The aim is to find the pressure at which Ru2AsS (Pmm2) has a volume per atom of 13.64 Å³ (tolerance 0.05 Å³). Calculations were run with LDA in GPAW. The available settings are limited to 0, 5, 10 and 15 GPa.

Starting at 0 GPa, the value obtained is 14.60 Å³.

The current value is too high, and pressure lowers the volume per atom. The search therefore continued with 10 GPa, which produced 13.92 Å³.

From a linear estimate the target should lie at roughly 14.1 GPa. The run is made at 15 GPa, the closest available setting, and returns 13.63 Å³.

That lies close enough to 13.64 Å³, and the search stops after three runs.

All of the runs described above are given in the following table, in the order in which they were made.

| pressure (GPa) | volume per atom (Å³) |
|---|---|
| 0 | 14.60 |
| 10 | 13.92 |
| 15 | 13.63 |